The target is a Young's modulus of 77 GPa, with a tolerance of 7 GPa. There are 11 crystals that contain oxygen to choose from. Each Young's modulus comes from a SevenNet-l3i5 calculation in SevenNet. Earlier calculations give the formation energy for every candidate. They are listed here.

<table>
<tr><th>candidate</th><th>structure</th><th>formation energy (eV/atom)</th></tr>
<tr><td>Sc2Pb3O5F2</td><td>I4/mmm</td><td>-2.404</td></tr>
<tr><td>Rb3KTa4O12</td><td>Cm</td><td>-2.634</td></tr>
<tr><td>LuAl3O6</td><td>R3</td><td>-3.118</td></tr>
<tr><td>Sr2SnPbO6</td><td>P4/mmm</td><td>-1.883</td></tr>
<tr><td>KLaTi2O6</td><td>Fm-3m</td><td>-3.003</td></tr>
<tr><td>Sc3InSi4O14</td><td>C2</td><td>-2.930</td></tr>
<tr><td>HfSi2SnO8</td><td>P-1</td><td>-2.484</td></tr>
<tr><td>MgZn2SnO4</td><td>C2/m</td><td>-1.450</td></tr>
<tr><td>HfTiCd2O6</td><td>R3</td><td>-2.370</td></tr>
<tr><td>MgAl2O4</td><td>spinel</td><td>-2.983</td></tr>
<tr><td>Sr2AlBiO6</td><td>P4/mmm</td><td>-2.163</td></tr>
</table>

Candidates are chosen with one trend in mind. In earlier results for crystals that contain oxygen, those with a higher formation energy mostly show a lower Young's modulus.

For Sc3InSi4O14, the first candidate, the Young's modulus is 176 GPa. This is too high. So a crystal with a higher formation energy is next: HfTiCd2O6, with -2.370 eV/atom. It gives 168 GPa. This lies above the target. Next is Sr2SnPbO6, whose formation energy is higher, at -1.883 eV/atom. Its result is 137 GPa. The value exceeds the target. The search moves to a higher formation energy. MgZn2SnO4 has -1.450 eV/atom and gives 80 GPa. This crystal meets the target. No further candidates were checked.